Here the question is which of 12 films that contain oxygen has a minimum direct gap of 2.42 eV, within 0.10 eV. To answer it, I calculate the minimum direct gap with LDA in SIESTA 5.4.2, one crystal at a time.

Earlier calculations give the mean nearest-neighbour distance of each candidate, listed in the table below.

| candidate | crystal structure | film | mean nearest-neighbour distance (Å) |
|---|---|---|---|
| HfO2(001) | – | 8 Å, Hf at the surface | 1.98 |
| Cd2SnO4(010) | Pbam | 14.9 Å | 2.11 |
| SrZrO2(11-20) | R3m | 5.5 Å | 2.07 |
| Zr2TiO6(010) | – | 8 Å, Ti at the surface | 1.94 |
| SnSiO4(010) | Cmmm | 9.7 Å | 1.84 |
| GeO2(100) | rutile | 4.5 Å | 1.83 |
| K2PdO2(010) | Immm | 10.5 Å | 2.20 |
| ZnSiO3(100) | C2/m | 5.9 Å | 1.79 |
| SrWO4(001) | I4_1/a | 8.9 Å | 1.90 |
| Zr2SnO6(010) | – | 8 Å, Sn at the surface | 2.02 |
| SnO2(110) | rutile | 13.5 Å | 2.03 |
| Mg2ZnCdO4(001) | – | 12 Å, Cd at the surface | 2.09 |

Earlier results for films that contain oxygen show that those with a larger mean nearest-neighbour distance mostly have a smaller minimum direct gap. I use this to guide my choice.

I begin the search with SrWO4(001) and obtain a minimum direct gap of 4.22 eV. The result lies above the target. Next I take Mg2ZnCdO4(001), with a larger mean nearest-neighbour distance of 2.09 Å, and obtain 0.77 eV. Since the value is too low, I choose a crystal with a smaller mean nearest-neighbour distance, namely Zr2TiO6(010) at 1.94 Å. Its result is 2.37 eV. This candidate is the one I wanted, found after three runs.